The question was which of 14 crystals that contain boron would give an effective electron mass of 0.384 mₑ, with a tolerance of 0.010 mₑ. Candidates were calculated one after the other with LDA in VASP.

Earlier calculations had given the band gap for every candidate. The values were as follows.

| candidate | band gap (eV) |
|---|---|
| CsZnBAs2O8 (P-1) | 3.58 |
| AlBN2 (P-4m2) | 2.97 |
| Al3GaB2N6 (P3m1) | 3.69 |
| Cs2Zn2B2As3PO16 (P1) | 3.78 |
| Ga2BP3 (Cc) | 0.96 |
| BAs (wurtzite) | 1.05 |
| B6P (R-3m) | 2.44 |
| Y6InBN8 (C2/m) | 0.50 |
| BP (wurtzite) | 0.80 |
| BN (zinc blende) | 4.38 |
| B2SbAs (R3m) | 0.62 |
| AlB3P4 (P-43m) | 0.81 |
| BN (P-6m2) | 4.19 |
| Al3BAs4 (R3m) | 0.43 |

Among crystals that contain boron, earlier results indicated that the effective electron mass was mostly larger where the band gap was larger. The search was guided by this.

1. The calculation for the first candidate, Al3GaB2N6, gave 0.547 mₑ.
2. Because the last result was too high, B6P, with a smaller band gap of 2.44 eV, was calculated next and gave 0.379 mₑ.

This crystal met the requirement, and no further candidates were checked.